Locating a crystal with a given band gap among crystals that contain zirconium

Using Quantum ESPRESSO 7.5 with rSCAN, we calculate the band gap of 15 crystals that contain zirconium, one at a time, looking for a value of 5.28 eV within 0.20 eV. The crystal structures had been relaxed with PBEsol before these calculations were carried out. The mean atomic mass needs no calculation, as it is known for all candidates. It is shown in the table below.

```
candidate   structure  mean atomic mass (u)
Li8ZrO6           R-3                 16.18
ZrTi7Si8         Pmmm                 40.69
ZrTi2PtSi4         Pm                 61.80
BaSrZr2O6      P4/mmm                 50.34
ZrO2         fluorite                 41.07
ZrHfSi2O8       I-4m2                 37.82
ZrZn        CsCl type                 78.30
Sr2ZrHfO6        Amm2                 54.09
BaZrO3         I4/mcm                 55.31
ZrN         rock salt                 52.62
ZrTaSi4          F222                 64.09
ZrS2         P4_2/nmc                 51.78
ZrCrMo2          P2/m                 83.78
ZrSi             Cmmm                 59.65
ZrHfSi2O8          Pm                 37.82
```

For crystals that contain zirconium, previous calculations suggest that as the mean atomic mass rises, the band gap tends to fall. We choose the next candidate on that basis.

The search begins with ZrTaSi4, for which the result is 0.00 eV. Since the value is too low, we try Li8ZrO6, whose mean atomic mass is lower at 16.18 u. The result is 5.61 eV. Too high. A higher mean atomic mass should help, so ZrHfSi2O8 (I-4m2) is next, with a mean atomic mass of 37.82 u. It gives 5.46 eV. The target of 5.28 eV is met within the tolerance, so this is the crystal we wanted.